Searching crystals that contain boron for a crystal with a given Fermi velocity

The task is to find which of 11 crystals that contain boron has a Fermi velocity of 4.797 ×10⁵ m/s, within 0.300 ×10⁵ m/s. The Fermi velocity is calculated for one candidate at a time with PBE+D3(BJ) in VASP. The following table lists the volume per atom for each candidate, taken from earlier calculations.

\begin{tabular}{lrr}
\hline
candidate & structure & volume per atom (Å³) \\
\hline
InBSbN & Cm & 18.17 \\
VSiBC & R3m & 9.04 \\
VSnBC & R3m & 12.35 \\
VGeBC & R3m & 11.49 \\
InBSbAs & R3m & 20.92 \\
InBBiN & Cm & 18.94 \\
InBPN & Cm & 16.06 \\
InBBiAs & R3m & 21.89 \\
InBAsN & Cm & 17.07 \\
BP & WC type & 10.02 \\
B2SbN & Cmm2 & 14.87 \\
\hline
\end{tabular}

Earlier results for crystals that contain boron show that those with a larger volume per atom mostly have a higher Fermi velocity. The search uses this to choose the next candidate.

The first run, for InBSbN, yields a Fermi velocity of 6.553 ×10⁵ m/s. The result lies above the target. Next is InBPN, whose volume per atom of 16.06 Å³ is smaller, and the calculation gives 4.821 ×10⁵ m/s. With this value inside the tolerance, the crystal is the one sought, and the workflow finishes after two runs.